## Biaxial strain in the (001) plane as a means of setting the static permittivity of ZrO2 (P4_2/nmc)

At what biaxial strain in the (001) plane does the static permittivity of ZrO2 (P4_2/nmc) reach 45.7, within 0.6? We answer this with PBEsol calculations in Quantum ESPRESSO 7.5. Runs are limited to -1.5, -1, -0.5 and 0 %, and no intermediate settings are available.

The first run, at 0 %, gives 51.3. At the extreme setting used first, the value was too high. Settings on one side are therefore the only ones left, and −0.5 % was tried next. It gave 45.9. This agrees with the target of 45.7 within the tolerance, and the search ends after two runs.